Adjustment of biaxial strain in the (11-20) plane to reach a set volume per atom for Si (P6_3/mmc)

For Si (P6_3/mmc), the biaxial strain in the (11-20) plane giving a volume per atom of 21.15 Å³, to within 0.04 Å³, was sought through a series of calculations with CHGNet 0.3.0 in the chgnet package. Calculations could be carried out only at 0, +1, +2 and +3 %.

The first run, at 0 %, gave 20.35 Å³. It was known that stretching a crystal usually gives it more volume. As the value was too low, +2 % was chosen next, and it gave 20.86 Å³. The straight line through the two most recent results crossed the target near +3.1 %. At +3 %, the nearest available setting, the result was 21.12 Å³. The target of 21.15 Å³ was thereby met within the tolerance, and the search ended after three runs.